Using PBEsol as run in GPAW, calculations are performed for BeS2 (Cccm) at several values of the biaxial strain in the (001) plane until its effective electron mass lies within 0.004 mₑ of 0.280 mₑ. The calculations are possible at the settings 0, +1.5, +3 and +4.5 % and at no others.

The first calculation, at +1.5 %, gives 0.255 mₑ.

This falls short of the target. To learn which way the setting has to go, a second run is made at +4.5 %, giving 0.328 mₑ.

By a linear estimate from the two most recent runs, the target lies at about +2.5 %. The calculation at the nearest available setting, +3 %, gives 0.280 mₑ.

This result lies close enough to the target, so no further runs are needed.